# A target minimum direct gap among crystals that contain phosphorus

There are 10 candidates, all crystals that contain phosphorus. The goal is a minimum direct gap of 0.903 eV, with a tolerance of 0.050 eV. Calculations use HSE06 in VASP, one crystal at a time. Before these calculations, each structure was relaxed with PBE.

For every candidate, the mean atomic mass is already known:

```
candidate          mean atomic mass (u)
B6As2PN3 (P31m)                    24.0
Al5As4P (I-4m2)                    46.6
K2Sn2SbP (P3m1)                    78.1
Al3GaAs3P (R3m)                    50.8
ScInPN (P3m1)                      51.2
FeP2 (Pnnm)                        39.3
GaInP2 (P-4m2)                     61.6
Ga7InAs7P (Cm)                     72.4
Ga2InAsP2 (I-4m2)                  65.2
CaIn2AsP (P6_3mc)                  75.1
```

The choice is guided by earlier results for crystals that contain phosphorus. There, a higher mean atomic mass usually means a smaller minimum direct gap.

The search starts with Al3GaAs3P. The result is 1.999 eV.

The result exceeds the target. So the search moves to a higher mean atomic mass, picking K2Sn2SbP (78.1 u). The result is 0.640 eV.

By a linear estimate, the target lies near a mean atomic mass of 72.8 u. The next candidate is Ga7InAs7P (72.4 u), the closest left. It gives 0.906 eV.

This is the crystal sought. The search ends after three runs.